The Debye temperature across crystals of three elements and the search for a match

Using PBEsol in VASP, we went through 11 crystals of three elements one candidate at a time, looking for one with a Debye temperature of 372.06 K, within 20.00 K. Earlier calculations give the volume per atom for every candidate, as summarised in the following table.

\begin{tabular}{lr}
\hline
candidate & volume per atom (Å³) \\
\hline
Al4PN3 (Cm) & 12.6 \\
GaAlN2 (P4/mmm) & 8.9 \\
W2MoN3 (P-6m2) & 10.1 \\
ZnCuS2 (P-4m2) & 18.0 \\
GaHO2 (Pmn2\_1) & 7.8 \\
KAuSe (Cmcm) & 29.3 \\
TiAl3Ni4 (Im-3m) & 12.1 \\
Sc4SbAs3 (Pm-3m) & 21.1 \\
KNa3Cl4 (Pm-3m) & 24.5 \\
K4ICl3 (Pm-3m) & 34.3 \\
ZnCd2Se3 (Imm2) & 26.1 \\
\hline
\end{tabular}

We are guided by earlier results for crystals of three elements, in which a larger volume per atom mostly came with a lower Debye temperature.

1. Calculating GaHO2 first, we find a Debye temperature of 720.45 K.
2. Being above the target, this calls for a candidate with a larger volume per atom. Sc4SbAs3, at 21.1 Å³, gives 371.29 K.

The result falls within the tolerance, so this is the crystal the search was after.